The aim is a crystal with a band gap of 2.230 eV, within 0.100 eV, chosen from 10 crystals of space group Fm-3m. Candidates are calculated one by one with PBEsol in GPAW 26.7.0. Here is the formation energy of each candidate, as found in earlier calculations.

| candidate | formation energy (eV/atom) |
|---|---|
| Ca2ZrSnO6 | -2.7212 |
| La2TiCoO6 | -2.8480 |
| Cs2TeI6 | -1.0573 |
| Ag3Sn | -0.0050 |
| Rb2NaScF6 | -3.3210 |
| BaCaTi2O6 | -3.1559 |
| Sr2ScTaO6 | -3.2558 |
| K2PdF6 | -2.0990 |
| MnFeNi6 | -0.0891 |
| Cs2SeBr6 | -1.1506 |

Within crystals of space group Fm-3m, earlier results point to a trend: the formation energy and the band gap mostly move in opposite directions. I choose the next candidate with this in mind. The first candidate is MnFeNi6. It gives 0.000 eV. Since the value lies below the target, I choose a crystal with a lower formation energy. This is Cs2SeBr6 (-1.1506 eV/atom), which gives 1.718 eV. The value falls short, so I look for a lower formation energy and pick K2PdF6, at -2.0990 eV/atom. Its result is 2.164 eV. This is close enough to the target of 2.230 eV, so I stop here with this crystal after three runs.